From 14 crystals that contain lanthanum, find one with a band gap of 2.6 eV, to within 0.2 eV. Candidates are calculated singly with HSEsol in VASP 6.6.1. All structures come from an earlier relaxation with r2SCAN, a different method.

The mean atomic mass of each candidate is already known:

| candidate | mean atomic mass (u) |
|---|---|
| LaYTaNbO8 (P2) | 52.5 |
| LaCl3 (Fm-3m) | 61.3 |
| LaYO3 (P3m1) | 55.2 |
| LaAlO3 (P3m1) | 42.8 |
| LaZnAuAs2 (P3m1) | 110.2 |
| LaZnAuSb2 (P3m1) | 129.0 |
| CsLaPb2O6 (P4/mmm) | 78.2 |
| LaZnAuBi2 (P3m1) | 163.8 |
| La2SiGeO7 (Cm) | 44.6 |
| La2NiO4 (I4/mmm) | 57.2 |
| LaCuTeS (P2_1/c) | 90.5 |
| NaLaZr2O6 (Amm2) | 44.0 |
| La3TiO6 (P-62m) | 56.1 |
| LaYTe2O2 (Aea2) | 85.8 |

Since earlier results for crystals that contain lanthanum mostly pair a higher mean atomic mass with a smaller band gap, this trend directs the search.

First comes LaZnAuAs2. Its band gap is 0.0 eV. Below the target: a lower mean atomic mass is needed, and CsLaPb2O6, at 78.2 u, gives 0.0 eV. Since the value is too low, the search moves to a lower mean atomic mass. The choice is LaAlO3 (42.8 u), which gives 2.6 eV. After three runs, LaAlO3 gives 2.6 eV and so meets the target of 2.6 eV.